# How I found the biaxial strain in the (001) plane for a chosen density in FePO4 (Cmcm)

I wanted to find the biaxial strain in the (001) plane at which FePO4 (Cmcm) has a density of 3.672 g/cm³, give or take 0.009 g/cm³, and used PBE in VASP 6.6.1 to get there. My runs are limited to -2, -1, 0, +1 and +2 %, with nothing in between.

My first run was at 0 %, which gives 3.694 g/cm³. The result so far is too high, and stretching a crystal usually lowers its density. That points to +2 %, and the run there gave 3.603 g/cm³. The target falls between 0 % and +2 %. At +1 %, between them, I get 3.648 g/cm³. So the search ends without a match. The neighbours 0 % and +1 % straddle 3.672 g/cm³, and neither is close enough. I would report 0 %, which gave 3.694 g/cm³, and note that a linear estimate places the target near +0.5 %.

For reference, this is the full list of runs, in the order they were done.

| strain (%) | density (g/cm³) |
|---|---|
| 0 | 3.694 |
| 2 | 3.603 |
| 1 | 3.648 |